Among 11 crystals that contain barium, one with an effective electron mass of 0.91 mₑ, within 0.02 mₑ, is sought. The effective electron mass is obtained with TPSS in VASP, one candidate per run. All structures had previously been relaxed with r2SCAN.

Earlier calculations provide the band gap of all candidates. They are collected in the table below.

```
candidate   structure  band gap (eV)
BaZr2PbO6        Pmm2           3.49
BaHf2PbO6        Pmm2           3.66
BaCaCu4O4       I-4m2           1.63
Ba2TiPbO6        Amm2           0.84
Ba2NbBiO6        I4/m           2.31
BaNaTiBiO6      F-43m           0.97
Ba2SrTi3O9         Cm           2.19
BaCu2O2      I4_1/amd           1.39
Ba2ZrHfO6      P4/mmm           3.42
BaSrTiPbO6       Pmm2           1.47
BaSn2PbO6        Pmm2           1.28
```

Among crystals that contain barium, a larger band gap has mostly gone with a larger effective electron mass in earlier results. The choice of candidates follows this trend.

Starting with BaSn2PbO6, the result is 0.24 mₑ. Since the value is below the target, a crystal with a larger band gap is chosen next. This is BaZr2PbO6 (3.49 eV), which gives 0.70 mₑ. Below target. Next is BaHf2PbO6, chosen for its larger band gap (3.66 eV), with the result 0.92 mₑ. This crystal is the one that was looked for, and the search ends here.